# Strain along [0001] under uniaxial stress as a means to set the mean nearest-neighbour distance of Mg2TiSiO6 (R3)

This section finds the strain along [0001] under uniaxial stress at which Mg2TiSiO6 (R3) has a mean nearest-neighbour distance of 1.8494 Å, within 0.0004 Å. The runs use PBEsol in VASP 6.6.1. Values can be obtained at -3.6, -2.4, -1.2 and 0 %, but not in between.

The first run, at -1.2 %, gives 1.8547 Å. The next run uses -2.4 % and gives 1.8520 Å. This choice follows from the last result, which was too high, and from the fact that stretching a crystal usually moves its atoms apart. By a linear estimate from the last two runs, the target lies at about -3.6 %. The next run is at -3.6 %, the closest setting. It gives 1.8494 Å. The search ends here. At -3.6 %, the value is 1.8494 Å, within the tolerance. It took three runs.